This section searches 9 crystals that contain tin for a band gap of 1.866 eV, with a tolerance of 0.070 eV. We compute the band gap of one candidate after another with PBEsol in CP2K.

The following table gives, for every candidate, the mean nearest-neighbour distance known from earlier calculations.

```json
[
  {"candidate": "ZrSiGeSnO8 (Pm)", "mean nearest-neighbour distance (Å)": 1.916},
  {"candidate": "Y2CoSn8 (P4/mmm)", "mean nearest-neighbour distance (Å)": 3.051},
  {"candidate": "Ti2SnPb3O9 (Pmm2)", "mean nearest-neighbour distance (Å)": 2.048},
  {"candidate": "Ge5Sn4Pb (R3m)", "mean nearest-neighbour distance (Å)": 2.652},
  {"candidate": "Ca3SnO (Pm-3m)", "mean nearest-neighbour distance (Å)": 2.609},
  {"candidate": "CoNiAu2Sn4 (P2/m)", "mean nearest-neighbour distance (Å)": 2.637},
  {"candidate": "ZrTiSn2O6 (Fm-3m)", "mean nearest-neighbour distance (Å)": 2.146},
  {"candidate": "HfSiGeSnO8 (I-4m2)", "mean nearest-neighbour distance (Å)": 1.776},
  {"candidate": "Cs2Sn2BrCl5 (I4/mmm)", "mean nearest-neighbour distance (Å)": 3.034}
]
```

The choice of the next candidate follows a trend seen in earlier results for crystals that contain tin: a larger mean nearest-neighbour distance mostly comes with a smaller band gap. For Ti2SnPb3O9, our first candidate, the calculation yields 1.603 eV. Since the result falls short of the target, the next candidate has a smaller mean nearest-neighbour distance. We take ZrSiGeSnO8 (1.916 Å) and find 1.444 eV. The rule of thumb fails for ZrSiGeSnO8, whose result lies further from the target. The mean nearest-neighbour distance therefore does not determine everything, and we carry on. Since the result falls short of the target, the next candidate has a smaller mean nearest-neighbour distance. We take HfSiGeSnO8 (1.776 Å) and find 1.824 eV. This is the crystal the search looks for, and the search ends after three runs.